Setting the density of Ca2Ni2O5 (P4/mmm) by biaxial strain in the (110) plane

This search finds the biaxial strain in the (110) plane that gives Ca2Ni2O5 (P4/mmm) a density of 4.574 g/cm³, within 0.010 g/cm³. Each run is an HSEsol calculation in the unnamed plane-wave code. Calculations are available only at 0, +1.2, +2.4 and +3.6 %.

At 0 %, the first run yields 4.831 g/cm³. So far the result is too high. Because stretching a crystal usually lowers its density, the search moves to +2.4 %. The result there is 4.661 g/cm³. Drawing a straight line through the last two points puts the target near +3.6 %. At +3.6 %, the nearest available setting, the value is 4.580 g/cm³. This is within the tolerance, so the search ends.